# Screening crystals that contain phosphorus for a target band gap

This study searches among 10 crystals that contain phosphorus for one with a band gap of 1.746 eV, to within 0.060 eV, calculating candidates one by one with PBEsol in VASP. Structural relaxation was carried out in advance with PBE, and the values were calculated for those structures.

The following table lists the candidates together with their known mean atomic mass.

```
candidate,structure,mean atomic mass (u)
NaSrP,P-62m,47
Ga3SbAsPN2,Cm,58
Al2AsP,P3m1,40
AlIn4P5,R3m,64
CoNiAsP,P-3m1,56
MgSiP2,Pna2_1,29
GaIn2AsP2,P4mm,73
LaNi2P2,I4/mmm,64
Al5SbAs3P,Imm2,51
Ga3Ni3P4Cl4,Imm2,46
```

Previous work on crystals that contain phosphorus indicates that a higher mean atomic mass usually accompanies a smaller band gap. This relation helps decide which candidate to try next. For LaNi2P2, the first candidate, the result is 0.000 eV. As the result falls short of the target, we turn to a crystal with a lower mean atomic mass, namely Al2AsP (40 u), which yields 1.617 eV. Since the last result is too low, MgSiP2 is chosen next for its lower mean atomic mass of 29 u. The calculation gives 1.732 eV. This is the crystal the search was looking for, so no further candidates need to be checked.